Adjusting share of Mg replaced by Cd to reach a chosen volume per atom in Mg3ZnO4 (Pmmm)

For Mg3ZnO4 (Pmmm), the volume per atom depends on the share of Mg replaced by Cd. Runs with r2SCAN in the unnamed plane-wave code find the share of Mg replaced by Cd that gives 12.29 Å³, within 0.10 Å³. The available settings are 0, 33.3, 66.7 and 100 %. No other setting can be run.

Start at 66.7 %. The run gives 11.56 Å³. Below the target. One point gives no direction. Second run at 33.3 %: 10.45 Å³.

From the last two runs, a straight line puts the target at about 89 %. At 100 %, the closest setting, the run gives 12.25 Å³. The target 12.29 Å³ is met within the tolerance. The search ends here.